Task for Al4Cu4PdSn (Cm): tune the biaxial strain in the (001) plane until the mean nearest-neighbour distance hits 2.4875 Å, within 0.0009 Å. All runs use PBEsol in GPAW. We can run the calculations only at 0, +0.5, +1 and +1.5 %.

The run at 0 % gives 2.4819 Å.

So far the value is too low, and stretching a crystal usually moves its atoms apart. This points to +1 % as the next setting. It gives 2.4933 Å.

A straight line through the last two runs reaches the target at about +0.49 %. The nearest available setting is +0.5 %, and it gives 2.4874 Å.

The result falls within the tolerance, and the search ends.